This section determines the pressure that gives AlHO2 (Pmn2_1) a density of 3.63 g/cm³, within 0.01 g/cm³, from SCAN calculations in VASP 6.6.1. The available settings are limited to 0, 2.5, 5 and 10 GPa.

The search begins at 0 GPa, which gives 3.58 g/cm³. So far the result is too low. From physics, pressure raises the density. This points to 2.5 GPa, and the run gives 3.62 g/cm³. This value is within the tolerance, which ends the search.